We seek the biaxial strain in the plane normal to [001] at which the volume per atom of HgTe (zinc blende) equals 33.9 Å³ to within 0.1 Å³. The calculations use PBEsol as implemented in the unnamed code. Runs are limited to -2.64, -0.86, 0 and +0.53 %, and no intermediate settings are available.

We begin at 0 %, which gives 34.5 Å³. So far the value is too high. It is known that stretching a crystal usually gives it more volume. The search therefore moves to -2.64 %, which gives 33.9 Å³. The target value is thus reached within the tolerance, and the search ends at this point.